At which strain along [1-100] under uniaxial stress does NbFeS4 (P-6m2) have a volume per atom of 17.08 Å³, to within 0.02 Å³? Calculations with PBE+D3(BJ) in GPAW are used to answer this. Runs are possible only at the following settings: -2, -1, 0, +1 and +2 %.

The first run, at 0 %, gives 17.16 Å³.
So far the result is too high. It is known that stretching a crystal usually gives it more volume. Following this, the search moves to −2 % and obtains 16.97 Å³.
The linear estimate through the last two points is about −0.8 %. At −1 %, the nearest setting available, the result is 17.07 Å³.
Here the result falls within the tolerance around the target 17.08 Å³, and the search ends.